Goal: a lattice thermal conductivity at 300 K of 20.20 W/(m K) for ScPdSb (half-Heusler), within 0.30 W/(m K), by choice of pressure. The runs are done with PBEsol in VASP 6.6.1. The calculations can be set up for the following settings and no others: 0, 1.5, 3 and 6 GPa.

A first run at 0 GPa returns 14.00 W/(m K). The first result, taken at an end of the range, was too low. This leaves only one direction open. Running with 1.5 GPa gives 15.15 W/(m K). The direction was right, the step too short. Going further to 6 GPa gives 20.04 W/(m K). The deviation from the target of 20.20 W/(m K) is within the tolerance, so no further runs are needed.